Which of 15 crystals that contain aluminium has a formation energy of -0.7092 eV/atom, within 0.0200 eV/atom? We calculate the formation energy for one candidate at a time, using PET-OMat-S in UPET. Earlier calculations provide a useful starting point. The table lists the mean nearest-neighbour distance of every candidate.

| candidate | structure | mean nearest-neighbour distance (Å) |
|---|---|---|
| AlOs2W | Heusler | 2.671 |
| AlGa2As3 | P6_3mc | 2.485 |
| Al2Co | P-3m1 | 2.459 |
| Al3NiPd | P3m1 | 2.486 |
| LiAl | P4/mmm | 2.717 |
| TiCrAlC | P6_3mc | 2.183 |
| Ta3AlRu2 | P4/mmm | 2.760 |
| TiTa2Al9 | Fmmm | 2.706 |
| Al3Cu2Ag | P4/mmm | 2.639 |
| AlGaIn2Se6 | R3 | 2.614 |
| AlP | P4_2/mnm | 2.368 |
| Al2CoIr | I4/mmm | 2.549 |
| AlInBN3 | P3m1 | 1.774 |
| MnAlCoCu | P4mm | 2.498 |
| Ti4AlInC2 | P-6m2 | 2.330 |

We can make use of earlier results for crystals that contain aluminium. In those, the mean nearest-neighbour distance and the formation energy mostly rise together, so a larger mean nearest-neighbour distance points to a higher formation energy.

We start the search with TiTa2Al9 and obtain -0.3481 eV/atom.

We are above the target, so the next crystal should have a smaller mean nearest-neighbour distance. Ti4AlInC2 fits, with 2.330 Å, and gives -0.7173 eV/atom.

That value is near enough to the target, and we stop here with this crystal.